Strain along [100] under uniaxial stress as a control on the transverse strain of NiPd2IrGe2 (P-4m2)

This search looks for the strain along [100] under uniaxial stress that brings the transverse strain of NiPd2IrGe2 (P-4m2) to -0.44 % within 0.10 %. All runs use PBEsol in VASP 6.6.1. Only the settings -2.4, -1.2, +1.2 and +2.4 % were available for the runs.

A first run is made at -2.4 % and gives 0.99 %.

So far the result is too high, and because a crystal that is stretched in one direction usually shrinks across it, the search moves to +1.2 %. There the calculation gives -0.47 %.

Here the target of -0.44 % is met within the tolerance, after two runs in total.